TiVO4 (P2_1/c): the biaxial strain in the (001) plane that gives the wanted mean nearest-neighbour distance

For TiVO4 (P2_1/c), the biaxial strain in the (001) plane giving a mean nearest-neighbour distance of 1.9120 Å (within 0.0008 Å) is determined by a series of r2SCAN runs in VASP. Calculations are available for -1.5, -1, -0.5 and 0 % only.

A first run at 0 % gives 1.9166 Å. The result is too high, and stretching a crystal usually moves its atoms apart. The next setting is therefore −1 %, for which 1.9071 Å is obtained.

The target is estimated at about −0.48 % by a straight line through the last two points. A run at −0.5 %, the nearest available setting, gives 1.9117 Å. The target of 1.9120 Å is met within the tolerance, and the search is stopped.